We look for a crystal with a maximum zone-centre phonon frequency without LO shift of 159 cm⁻¹, within 20 cm⁻¹. There are 15 crystals of space group P4/nmm to choose from. Each candidate is calculated on its own, with LDA in CP2K 2026.2. Below is the mean atomic mass of each candidate. These values are already known.

```json
[
  {"candidate": "CuSe", "mean atomic mass (u)": 71.26},
  {"candidate": "ZrGeTe", "mean atomic mass (u)": 97.15},
  {"candidate": "P2Se2O", "mean atomic mass (u)": 47.18},
  {"candidate": "PbO", "mean atomic mass (u)": 111.60},
  {"candidate": "TiGa", "mean atomic mass (u)": 58.80},
  {"candidate": "GeSnO2", "mean atomic mass (u)": 55.83},
  {"candidate": "LaZnSb2", "mean atomic mass (u)": 111.95},
  {"candidate": "ZrAg", "mean atomic mass (u)": 99.55},
  {"candidate": "CuSnO2", "mean atomic mass (u)": 53.56},
  {"candidate": "SnPbSe2", "mean atomic mass (u)": 120.96},
  {"candidate": "GeO", "mean atomic mass (u)": 44.31},
  {"candidate": "SnSe", "mean atomic mass (u)": 98.84},
  {"candidate": "CuBiSeO", "mean atomic mass (u)": 91.87},
  {"candidate": "CaMnPb", "mean atomic mass (u)": 100.74},
  {"candidate": "TiSi", "mean atomic mass (u)": 37.98}
]
```

Among crystals of space group P4/nmm, the maximum zone-centre phonon frequency without LO shift is mostly lower where the mean atomic mass is higher. This is known from earlier results. We choose candidates with it in mind.

1. For PbO, the first candidate, the maximum zone-centre phonon frequency without LO shift is 434 cm⁻¹.
2. The value is above the target. So the next crystal should have a higher mean atomic mass. SnPbSe2 has 120.96 u, and it gives 133 cm⁻¹.
3. A straight line through the last two results reaches the target at a mean atomic mass of about 120.15 u. The nearest remaining candidate is LaZnSb2, with 111.95 u. We get 159 cm⁻¹.

This matches the target of 159 cm⁻¹. The search ends here.